At what pressure does the minimum direct gap of ZnBeGe2N4 (I-4) reach 3.946 eV, within 0.009 eV? Calculations with HSE06 in the unnamed plane-wave code answer this. The geometries come from an earlier relaxation with r2SCAN. The choice of setting is limited to 0, 1.5, 3 and 4.5 GPa.

The first setting tried is 4.5 GPa. It yields 3.967 eV.

The value from the first run is too high. That run used an extreme setting, so every remaining setting lies on one side. We try 3 GPa next and get 3.921 eV.

No available setting works. The results for 3 GPa and 4.5 GPa straddle the target of 3.946 eV, yet neither is within the tolerance. We report 4.5 GPa, which gives 3.967 eV. A linear estimate places the target at about 3.8 GPa.